Finding the share of Sn replaced by Pb that gives Sn (I4_1/amd) a chosen density

The question is which share of Sn replaced by Pb brings the density of Sn (I4_1/amd) to 7.10 g/cm³, within 0.20 g/cm³. Calculations with HSE06 in the unnamed code answer it. The available settings are 0, 25, 50, 75 and 100 %. No others can be run.

At 100 %, the first result is 10.78 g/cm³.

The first setting lay at the edge of the range. The resulting value was too high. The search could only continue in one direction. It continued with 50 %. The value there is 9.13 g/cm³.

The last step went the right way, but not far enough. The next run goes further, to 25 %. It gives 8.17 g/cm³.

Right direction, too small a step. The next setting is 0 %. It yields 7.22 g/cm³.

This is close enough to 7.10 g/cm³. The search is complete.

Run log, in order of execution:

```
share replaced (%)  density (g/cm³)
100                           10.78
50                             9.13
25                             8.17
0                              7.22
```